## Tuning the bulk modulus of GaBP2 (P-4m2) by biaxial strain in the (001) plane

This section determines the biaxial strain in the (001) plane for which GaBP2 (P-4m2) has a bulk modulus of 121 GPa, with a tolerance of 1 GPa. The calculations were done with Quantum ESPRESSO at the PBEsol level. Permitted settings for the runs: -1.5, -1, -0.5 and 0 %.

The first run, at 0 %, gives 118 GPa. The first run used a setting at one end of the range, and its result was too low. Only settings on one side of it remain, so −0.5 % is run next. It gives 121 GPa. This is within the tolerance, and the search ends.